Among 9 films that contain silicon, one is sought with an ionisation energy of 6.774 eV, within 0.100 eV. Since each ionisation energy must be calculated with rev-vdW-DF2 in CP2K, the candidates are taken one by one. The calculations use structures that had previously been relaxed with PBEsol.

Values of the band gap from earlier calculations are available for all candidates and are listed below.

```
candidate        crystal structure              film  band gap (eV)
SiC(10-10)                wurtzite  10.7 Å, H-capped           2.87
SiGe3(10-10)                P6_3mc  13.7 Å, H-capped           0.62
Si3N4(0001)                 P6_3/m             4.4 Å           1.24
SiGe(100)                     Iba2   6.8 Å, H-capped           0.61
SiGe3Sn2(11-20)               P3m1   4.2 Å, H-capped           1.81
HfNiSi(110)           half-Heusler             4.0 Å           0.21
SiO2(001)                 P4_12_12             8.8 Å           3.98
Y2Si2O7(010)                P2_1/c            16.2 Å           4.13
MgSiN2(110)                  I-42d             8.1 Å           2.45
```

The choice is guided by earlier results for films that contain silicon, which show that those with a larger band gap mostly have a higher ionisation energy.

Starting with SiGe(100), the ionisation energy is found to be 4.393 eV. Too low. We move to a larger band gap and take SiC(10-10), whose band gap is 2.87 eV. The result is 5.135 eV. The value is below the target, which points to a larger band gap. Accordingly, Y2Si2O7(010) (band gap 4.13 eV) is calculated and gives 6.788 eV. This crystal is therefore the one that was sought, and the search ends here.